The task is to find, among 8 films with (010) faces that contain phosphorus, a crystal whose ionisation energy is 4.88 eV. A deviation of 0.03 eV is allowed. The calculations use PBEsol in VASP, one crystal after another. We already know the mean nearest-neighbour distance of every candidate from earlier calculations. The values are as follows.

| candidate | crystal structure | film | mean nearest-neighbour distance (Å) |
|---|---|---|---|
| Al2InP3(010) | Imm2 | 5.9 Å | 2.38 |
| Ga3In2As3P2(010) | Imm2 | 8.1 Å | 2.44 |
| Al4AsP3(010) | Cm | 9.8 Å | 2.35 |
| Ga4Sb2AsP(010) | Cm | 6.2 Å | 2.45 |
| In3As2P(010) | Imm2 | 6.4 Å | 2.59 |
| Ga2In3AsP4(010) | Imm2 | 8.1 Å | 2.44 |
| GaInAsP(010) | Pm | 18.3 Å | 2.42 |
| Ga2In3As2P3(010) | Imm2 | 4.1 Å | 2.42 |

Earlier results for films with (010) faces that contain phosphorus show that those with a larger mean nearest-neighbour distance mostly have a lower ionisation energy. We use this to choose the next candidate. The search begins with Ga2In3AsP4(010), which gives 5.03 eV. We are too high. A crystal with a larger mean nearest-neighbour distance should help. Ga4Sb2AsP(010) has 2.45 Å and gives 4.89 eV. This matches the target of 4.88 eV, so this crystal is the answer.